Calculations with PBEsol, performed in VASP 6.6.1, are used to locate the share of Lu replaced by Sc at which LuOs2 (P6_3/mmc) has a volume per atom of 16.57 Å³, within 0.04 Å³. Within this study, a crystal can be computed at 0, 25, 50, 75 and 100 % only.

At 25 %, the starting point, the calculation returns 16.84 Å³.

This is too high, and a single run does not show which way to go, so a second run is made at 0 %. It gives 17.03 Å³.

A straight line through the previous two results meets the target at approximately 61 %. Running at the nearest available setting, 50 %, gives 16.66 Å³.

The change was in the right sense but too small, and the search proceeds further, to 75 %, where the result is 16.47 Å³.

The target of 16.57 Å³ lies between the results for 50 % and 75 %, two settings that sit next to each other, and both fall outside the tolerance. The better of them is 50 %, with 16.66 Å³. Were a setting between them available, linear interpolation indicates it would lie near 62 %.